In this example, runs with PBE in VASP 6.6.1 are made at different settings of pressure until the volume per atom of Ga4As3N (Cmmm) lies within 0.1 Å³ of 15.4 Å³. Calculations are available only at the following settings: 0, 4, 8 and 12 GPa.

The first run, at 0 GPa, gives 17.4 Å³. Result so far: too high. Physical basis for the next step: pressure lowers the volume per atom. Next setting: 8 GPa, giving 15.9 Å³.

A straight line through the last two points puts the target near 10.7 GPa. We run at 12 GPa, the nearest available setting, and obtain 15.4 Å³. This agrees with the target of 15.4 Å³ to within the tolerance, which ends the search after three runs.